The biaxial strain in the (11-20) plane that gives Ru4Si3Ge (R3) a chosen volume per atom

This entry finds the biaxial strain in the (11-20) plane at which the volume per atom of Ru4Si3Ge (R3) reaches 13.9 Å³, within 0.1 Å³. Calculations with PBE in VASP supply each value. Only the settings 0, +1.5, +3 and +4.5 % are available for this search.

Starting at 0 %, the calculation gives 13.6 Å³. So far the result is too low, and stretching a crystal usually gives it more volume. The next run therefore uses +1.5 % and yields 13.9 Å³. With this result inside the tolerance, the search concludes after two runs.